**Searching films with (001) faces for a target ionisation energy**

One at a time, 15 films with (001) faces are calculated with PBEsol in VASP until one reaches an ionisation energy of 7.80 eV, within 0.10 eV.

For each candidate, the band gap from earlier calculations is as follows:

| candidate | crystal structure | film | band gap (eV) |
|---|---|---|---|
| ZrSeO(001) | P2_13 | 11.6 Å | 1.4 |
| TaAlO4(001) | P2/c | 7.3 Å | 3.0 |
| ScAlO3(001) | Pnma | 9.8 Å | 3.6 |
| KCl(001) | rock salt | 15.6 Å | 5.0 |
| PbS(001) | rock salt | 14.8 Å | 0.7 |
| ZrO2(001) | I4_1/amd | 5.3 Å | 3.6 |
| HfO2(001) | rutile | 9.6 Å | 4.0 |
| Si(001) | diamond | 4.1 Å, H-capped | 2.1 |
| SnF2(001) | P4_12_12 | 8.2 Å | 3.6 |
| NaReO4(001) | I4_1/a | 5.8 Å | 3.7 |
| BiAsO4(001) | I4_1/a | 11.6 Å | 2.6 |
| BaZrS3(001) | Pnma | 6.9 Å | 1.6 |
| ZrHfO4(001) | – | 8 Å, O at the surface | 3.4 |
| CdCl2(001) | Pnnm | 3.9 Å | 3.4 |
| MgF2(001) | rutile | 10.7 Å | 6.1 |

Among films with (001) faces, earlier results link a larger band gap to a higher ionisation energy in most cases. The search uses this.

The first run, on SnF2(001), yields 5.80 eV.

Since the result lies below the target, KCl(001) comes next, with a larger band gap of 5.0 eV. Its value is 6.24 eV.

Below the target. Next is MgF2(001), whose band gap is larger at 6.1 eV, giving 7.80 eV.

The search ends here. This crystal meets the target of 7.80 eV.